Searching crystals that contain germanium for a given band gap

This search runs through 9 crystals that contain germanium one by one. It stops at a band gap of 5.26 eV, within 0.20 eV. All calculations use GLLB-SC in GPAW. The structures were relaxed beforehand with PBEsol. The table below gives the known mean atomic mass of each candidate.

| candidate | structure | mean atomic mass (u) |
|---|---|---|
| GeSnTe2 | Pm | 112 |
| HfSi3GeSnN8 | Pm | 40 |
| SiGeSnN4 | I2_12_12_1 | 39 |
| CdGeP2 | I-42d | 62 |
| Si5Ge3 | P3m1 | 45 |
| GeSn3O8 | C2/m | 46 |
| Ge2CN4 | Aea2 | 30 |
| K2BaGeO4 | I-4 | 44 |
| GeSnO4 | P-42_1m | 43 |

Earlier results cover crystals that contain germanium. In these, the band gap is mostly smaller where the mean atomic mass is higher. The search uses this as a guide.

The search starts with GeSnTe2. The result is 0.21 eV.

That is too low. The next candidate has a lower mean atomic mass: Si5Ge3, at 45 u. It gives 0.71 eV.

The result falls short of the target. So the search moves to a lower mean atomic mass, picking Ge2CN4 (30 u). The result is 5.34 eV.

This is the crystal that was looked for. The search took three runs.